Goal: a band gap of 1.7 eV, within 0.2 eV, among 9 crystals of three elements. Method: PBEsol in GPAW, applied to one candidate after another.

The following table lists the formation energy of the candidates. All values come from earlier calculations.

\begin{tabular}{lrr}
\hline
candidate & structure & formation energy (eV/atom) \\
\hline
SiSn4C3 & P3m1 & 1.03 \\
Ba2CaF6 & P-3m1 & -3.85 \\
Si3PbC4 & Amm2 & 0.33 \\
RuAsP & Pmn2\_1 & -0.55 \\
Mg3ZnTe4 & Cm & -0.70 \\
InAu2Sn & P-6m2 & -0.24 \\
NaLaS2 & R-3m & -1.87 \\
Si2Sn5C3 & Cm & 0.65 \\
HfSiO4 & C2/c & -2.92 \\
\hline
\end{tabular}

We know something from earlier results. In crystals of three elements, the band gap is mostly smaller when the formation energy is higher. The search uses this. We calculate Si3PbC4 first. Its band gap is 0.6 eV. The result is too low. Mg3ZnTe4 has a lower formation energy, namely −0.70 eV/atom. It comes out at 1.6 eV. This is the crystal we wanted. No further candidates are needed.